# Choosing the pressure that gives AlBN2 (P3m1) a target mean nearest-neighbour distance

The mean nearest-neighbour distance of AlBN2 (P3m1) is to be brought to 1.6411 Å, within 0.0007 Å, by choosing the pressure. Calculations use PBEsol in Quantum ESPRESSO. Only the settings 0, 2, 4 and 8 GPa are available for calculation.

A first calculation at 8 GPa gives 1.6277 Å. The search has so far given a value that is too low. We used the fact that pressure usually brings the atoms closer together to choose the next setting. That setting is 4 GPa. The result is 1.6343 Å. A linear estimate from the last two runs places the target near -0.1 GPa. The run at 0 GPa, the nearest available setting, gives 1.6414 Å. The target is met within the tolerance. The search ends with this run.

The runs described above are summarized below in the order in which they were performed.

| pressure (GPa) | mean nearest-neighbour distance (Å) |
|---|---|
| 8 | 1.6277 |
| 4 | 1.6343 |
| 0 | 1.6414 |